Which of 10 crystals that contain silicon has a median optical transition energy of 4.6 eV, within 0.1 eV? I calculated the median optical transition energy with r2SCAN in VASP, one candidate at a time.

The table below lists the band gap of each candidate, taken from earlier calculations.

| candidate | structure | band gap (eV) |
|---|---|---|
| CdCu2SiTe4 | I-4 | 0.690 |
| Ca2AgAu3Si2S8 | P2 | 1.343 |
| SiPb6O8 | F-43m | 2.593 |
| CdSiP2 | P-4m2 | 0.741 |
| CuSiBiS | R3m | 0.339 |
| CaAg2SiS4 | I222 | 0.912 |
| CaAu2SiS4 | I222 | 1.530 |
| ZnCuAgSiSe4 | I-4 | 0.715 |
| Mg2Si | antifluorite | 0.443 |
| SrSiO3 | cubic perovskite | 3.675 |

Among crystals that contain silicon, earlier results show that those with a larger band gap mostly have a higher median optical transition energy. I used this to guide the choice.

A first run for CdCu2SiTe4 gives 3.5 eV.

That is too low, so I turned next to a crystal with a larger band gap: CaAg2SiS4, whose band gap is 0.912 eV. It gives 6.0 eV.

A straight line through the last two results puts the target at a band gap of about 0.788 eV. Of the remaining candidates, CdSiP2 comes nearest, at 0.741 eV. It gives 4.6 eV.

This is the crystal sought, with a value that matches 4.6 eV within the tolerance.